## Setting the density of Cu (fcc) by share of Cu replaced by Al

Sought here is the share of Cu replaced by Al at which Cu (fcc) attains a density of 8.858 g/cm³, within 0.300 g/cm³, as calculated with PBE in VASP. Calculations can only be run at 0, 25, 50, 75 and 100 %.

A first run at 25 % results in 7.187 g/cm³. The result falls short of the target. To find which way to move, a second run is made at 50 %, with 5.544 g/cm³. Wrong direction. Going to the other side, to 0 %, gives 8.802 g/cm³. This lies within the tolerance, and the search ends here.